I am looking for the biaxial strain in the (001) plane at which the minimum direct gap of K2TaNbO6 (Pm) comes to 2.461 eV (within 0.009 eV), using PBE in SIESTA 5.4.2. For the structures I used geometries previously relaxed with PBEsol. I have set up calculations at -4.5, -3, -1.5 and 0 % only. Settings between these values are not possible.

At 0 % I get 2.130 eV.

First run: extreme setting, value too low. Remaining settings lie on one side. Run at -1.5 % gives 2.436 eV.

The result is still short of the target, so I went further, to -4.5 %. The result there is 2.546 eV.

With the target bracketed by -4.5 % and -1.5 %, I chose -3 % between them. The result is 2.480 eV.

Neither -3 % nor -1.5 % gives a result within the tolerance, although they are neighbouring settings and the target of 2.461 eV lies between their results. The nearest I can get is -3 %, with 2.480 eV. By a straight line between the two results, the target would be reached at about -2.4 %.